What we set out to find was the strain along [0001] under uniaxial stress that brought the transverse strain of CuPt (R-3m) to -0.246 % within 0.050 %, using PET-OMat-S calculations in UPET 0.3.1. Only the settings -2, -1, +1 and +2 % are admissible for the calculations.

We started at -2 % and got 0.571 %. At this point the value was too high. We knew that a crystal that is stretched in one direction usually shrinks across it, so we moved to +1 %, which gave -0.242 %. This result was close enough to the target of -0.246 %, and the search ended after two runs.